## Finding the pressure at which MoB2 (P6/mmm) reaches a target elastic constant C33

Target: an elastic constant C33 of 429 GPa for MoB2 (P6/mmm), with a tolerance of 4 GPa. We vary the pressure and calculate each case with PBEsol in VASP 6.6.1. The settings we can actually compute are 0, 5, 10, 15 and 20 GPa, and no others.

At 0 GPa the result is 411 GPa. The first run used a setting at the end of the range. Its result was too low. Only settings on one side remain. The next run uses 5 GPa. It gives 431 GPa. This is close enough to 429 GPa, within the tolerance. The search ends after two runs. For exactly 429 GPa, interpolation gives a setting of about 4.50 GPa.